**Finding the biaxial strain in the (100) plane at which Ga2Ru (Fddd) reaches a target density**

Here is how I found the biaxial strain in the (100) plane at which Ga2Ru (Fddd) has a density of 9.34 g/cm³, to within 0.03 g/cm³. All runs were done with PBEsol in the unnamed code. Bear in mind that the calculations can be set up at -2, -1, 0, +1 and +2 % and at no other settings.

The first setting was 0 %, with a result of 9.61 g/cm³.

The value so far was too high, and since stretching a crystal usually lowers its density, the next setting had to lie on the side that corrects this. I chose +1 %, which gave 9.48 g/cm³.

A straight line through the last two runs reaches the target at about +2.1 %, and the nearest setting available is +2 %, which gave 9.36 g/cm³.

Since this lies within the tolerance, the search was complete after three runs.